# The pressure at which BaSnO3 (cubic perovskite) attains a prescribed Poisson's ratio

The Poisson's ratio of BaSnO3 (cubic perovskite) is to be brought to 0.2583, within 0.0020, by choosing the pressure. Calculations use PET-OMAD-S in UPET. Only the settings 0, 5, 10 and 20 GPa are available for calculation.

Run 1 is at 0 GPa and gives 0.2333.

At the starting setting, which lies at one end of the range, the value came out too low. All remaining candidates lie on one side of this setting. Of these, 10 GPa was run next. Its result is 0.2572.

This is within the tolerance. The search is complete.